Using GPAW with HSE06@PBE, the search determines the thickness of a film with (010) faces at which the ionisation energy of GaInAsP (Cm) equals 5.565 eV, within a tolerance of 0.020 eV. These calculations start from structures relaxed in a preceding step with PBE. Calculations are limited to a fixed set of settings, namely 4.1, 6.2, 8.2 and 10.3 Å.

The initial run is made at 10.3 Å and returns 5.477 eV. With the starting setting at the edge of what is available and its result below the target, the search can only proceed in one direction. It moves to 8.2 Å, where the calculation returns 5.556 eV. Since the result falls inside the tolerance, the search is complete after two runs.